**Finding the strain along [001] under uniaxial stress that gives HfTa3 (Cmmm) a chosen density**

For HfTa3 (Cmmm), which strain along [001] under uniaxial stress gives a density of 16.128 g/cm³, within 0.010 g/cm³? We answer this with calculations in VASP 6.6.1, using PBEsol. The choice of settings is limited to -3, -1.5, 0, +1.5 and +3 %, and no further values can be calculated.

The first run, at 0 %, gives 16.216 g/cm³. The current value is too high. It is known that stretching a crystal usually lowers its density, so the appropriate next step is +1.5 %, for which the value is 16.135 g/cm³. The value lies inside the tolerance, so the search finishes with two runs.